Volume per atom of VCrS4 (Cmmm) against strain along [001] under uniaxial stress, aiming for a target value

We want the strain along [001] under uniaxial stress that brings the volume per atom of VCrS4 (Cmmm) to 16.710 Å³, give or take 0.010 Å³. Calculations with PBEsol, run in GPAW 26.7.0, are used to find it. The set-up allows 0, +1, +2 and +3 % only, so any answer has to come from one of these.

At +3 % the calculation returns 16.895 Å³.
Current result too high. Physically, stretching a crystal usually gives it more volume. That points towards +2 %, which returns 16.803 Å³.
Drawing a straight line through the last two points puts the target near +1.0 %. We run the nearest available setting, +1 %, and get 16.714 Å³.
This meets the target of 16.710 Å³ to within the tolerance, and the search ends.